We wish to determine the thickness of a film with (001) faces that brings the band gap of CaC2 (I4/mmm) to 1.915 eV, to within 0.030 eV. The calculations are made in the unnamed code with r2SCAN. The calculations can be carried out only at the following settings: 6.3, 9.5, 12.7 and 15.8 Å.

The first run, at 6.3 Å, gives 2.538 eV. Since the first run sat at the edge of the available settings and its value was too high, the remaining settings all lie on one side. Of these, 9.5 Å is tried next and gives 2.118 eV. We moved the right way, but not far enough. The next run is therefore at 12.7 Å, further on, and gives 2.001 eV. The direction was correct, but the target has not yet been reached. Continuing to 15.8 Å, we obtain 1.900 eV. The result meets the target of 1.915 eV within the tolerance, and no further runs are needed.

For reference, every run from the preceding steps is collected in the following table, in the order of execution.

| thickness (Å) | band gap (eV) |
|---|---|
| 6.3 | 2.538 |
| 9.5 | 2.118 |
| 12.7 | 2.001 |
| 15.8 | 1.900 |